The question taken up next concerns SiGe3 (P-4m2): which strain along [100] under uniaxial stress gives it a maximum zone-centre phonon frequency without LO shift of 382.45 cm⁻¹, to within 0.40 cm⁻¹? It is settled by calculations with PET-OMat-S in UPET. Calculations are available at -1.5, -0.75, 0, +0.75 and +1.5 % and at no other settings.

The search opens with a run at -0.75 %, which gives 385.08 cm⁻¹. With only one value, and that one above the target, the direction of the next step is not yet known. A run at +0.75 % is therefore added, giving 380.76 cm⁻¹. According to a straight line through the two most recent results, the target lies at about +0.16 %. Since the nearest setting available is 0 %, the next run is made there and gives 382.25 cm⁻¹. The target of 382.45 cm⁻¹ is thereby met within the tolerance, after three runs in all.